Question: at which strain along [0001] under uniaxial stress does the minimum direct gap of Si3N4 (P6_3/m) reach 5.73 eV, within 0.02 eV? We answer this with HSE06@PBE calculations in GPAW. The geometries come from an earlier relaxation with PBE. The list of possible settings is fixed: 0, +0.8, +1.6 and +2.4 %. Runs at other settings are not possible.

At 0 %, the first calculation gives 5.96 eV. Run one sat at the edge of the available settings. The value it gave was too high. So the search can only move one way from here. Next up is +1.6 %, which gives 5.73 eV. The result falls within the tolerance. The search is done, with two runs in total.